The question here is what pressure brings the mean nearest-neighbour distance of ZnPbSeS (P4/mmm) to 2.7941 Å, within 0.0050 Å. Runs with SevenNet-l3i5 in SevenNet are used to find it. The data set contains runs for 0, 2, 4 and 6 GPa, and for no other settings.

The first setting tried is 0 GPa, and the result is 2.8392 Å. At this point the value is too high. The search continues on the side given by the fact that pressure usually brings the atoms closer together, which leads to 4 GPa and a result of 2.7851 Å. With the target somewhere between the results at 0 GPa and 4 GPa, the next setting is 2 GPa, and the result is 2.8104 Å. The search stops here without a setting that fits. The neighbouring settings 2 GPa and 4 GPa give results on both sides of 2.7941 Å, but both are outside the tolerance. The closer of the two is 4 GPa, with 2.7851 Å. A straight line between them suggests about 3.3 GPa as the point where the target would be met.